# A crystal with the target maximum gap near the Fermi level among point defects in crystals that contain selenium

Which of these 13 point defects in crystals that contain selenium has a maximum gap near the Fermi level of 1.13 eV, within 0.04 eV? I answered this with PBE calculations in Quantum ESPRESSO 7.5, one candidate after another. From earlier calculations I already have the distance to the site's neighbours for every candidate, listed below.

| candidate | crystal structure | defect | mean distance to neighbours (Å) |
|---|---|---|---|
| Cd6Se5S | Cm | Br-doped, cell of 36 atoms | 2.953 |
| HfSeS | – | As-doped, sheet, cell of 36 atoms | 2.649 |
| Zn6SeS5 | P3m1 | Cd-doped, cell of 36 atoms | 2.530 |
| PbSe | rock salt | Bi-doped, cell of 32 atoms | 3.034 |
| Zn3Se2S | P3m1 | Br-doped, cell of 24 atoms | 2.702 |
| MgSeO | R3 | N-doped, cell of 24 atoms | 2.043 |
| Zn2SeS | Pmn2_1 | 25% As | 2.430 |
| Pb2SeS | Pmmn | N-doped, cell of 32 atoms | 2.849 |
| MgCd2Te2Se | P3m1 | Cl-doped, cell of 24 atoms | 2.893 |
| MoSeS | – | 25% Cl, sheet | 2.536 |
| GeSn2Te2Se | Cm | 12.5% I | 3.207 |
| RbAu3Se2 | P-3m1 | Bi-doped, cell of 36 atoms | 2.737 |
| Mo2TeSeS2 | – | 16.7% As, sheet | 2.582 |

Earlier results for point defects in crystals that contain selenium show that those with a larger distance to the site's neighbours mostly have a smaller maximum gap near the Fermi level. I use this to guide the choice. The first run, on Br-doped Cd6Se5S, gives 0.53 eV. The result is too low. Next is Cd-doped Zn6SeS5, whose distance to the site's neighbours is smaller at 2.530 Å, and it gives 1.44 eV. Drawing a straight line through the two most recent results, the target corresponds to a distance to the site's neighbours of roughly 2.674 Å. Of the candidates left, As-doped HfSeS (2.649 Å) is nearest, and its result is 0.78 eV. Going by a straight line through the last two results, the target lies near a distance to the site's neighbours of 2.586 Å. The closest remaining candidate is Mo2TeSeS2 with 16.7% As, at 2.582 Å, which gives 1.12 eV. The result is close enough to 1.13 eV, which makes this the crystal I was after.